## Steering Al2Ga4Sb3P3 (P-4m2) towards a target volume per atom through the strain along [110] under uniaxial stress

Our target is a volume per atom of 24.922 Å³ for Al2Ga4Sb3P3 (P-4m2), within 0.020 Å³, and the setting to vary is the strain along [110] under uniaxial stress. Each run is a PBE calculation in VASP 6.6.1. Only certain settings are open to the calculations here, namely -2.4, -1.2, 0, +1.2 and +2.4 %.

Starting at 0 %, we obtain 25.162 Å³. So far the value is too high. Since stretching a crystal usually gives it more volume, the next setting to try is -1.2 %, which gives 25.046 Å³. The linear estimate from the two latest runs is about -2.5 %. Running at -2.4 %, the nearest possible setting, gives 24.934 Å³. This falls within the tolerance of the target, and the search ends after three runs.

The full sequence of calculations, as described above, is set out in the table below.

```
strain (%)  volume per atom (Å³)
0                         25.162
-1.2                      25.046
-2.4                      24.934
```